A target transverse speed of sound among crystals of space group P4/mmm

The search covers 10 crystals of space group P4/mmm. Target: a transverse speed of sound of 3.168 km/s, within 0.100 km/s. Each candidate is calculated in turn, with MACE-MPA-0 in MACE 0.3.16. Earlier calculations give the mean nearest-neighbour distance of each candidate:

| candidate | mean nearest-neighbour distance (Å) |
|---|---|
| Cs2GaAuI6 | 3.148 |
| Ba4Zr3SnO12 | 2.288 |
| HfTaSi2 | 2.607 |
| Mg2ZnCuO4 | 2.124 |
| Ba3Zr2HfO9 | 2.288 |
| Al2RhIr | 2.598 |
| TaP4 | 2.287 |
| ZrVC2 | 2.228 |
| AlAg | 2.859 |
| Li5MoAs2N | 2.226 |

The choice is guided by earlier results for crystals of space group P4/mmm. There, a larger mean nearest-neighbour distance usually means a lower transverse speed of sound. HfTaSi2 is calculated first. It gives 2.723 km/s. The result falls short of the target. So the search moves to a smaller mean nearest-neighbour distance, picking Al2RhIr (2.598 Å). The result is 3.182 km/s. The result matches 3.168 km/s. This crystal is the answer.